The task is to locate the strain along [001] under uniaxial stress for which the phonon-limited electron mobility at 300 K of CaS (rock salt) equals 72.58 cm²/(V s), with a tolerance of 0.50 cm²/(V s). All runs use PBEsol in Quantum ESPRESSO 7.5. The mobility also draws on other calculations: HSE06 bands from VASP, and GGA electron–phonon couplings from Quantum ESPRESSO. Because the runs were restricted to -1.2, 0, +1.2 and +2.4 %, intermediate settings are not considered here.

Starting at 0 %, the calculation returns 80.84 cm²/(V s). Because the value exceeds the target and one run gives no direction, the next calculation is made at +2.4 %, with the result 72.52 cm²/(V s). The target is reached at +2.4 %, which gives 72.52 cm²/(V s). In total, two runs were made. By interpolation between the runs, the value of exactly 72.58 cm²/(V s) corresponds to about +2.38 %.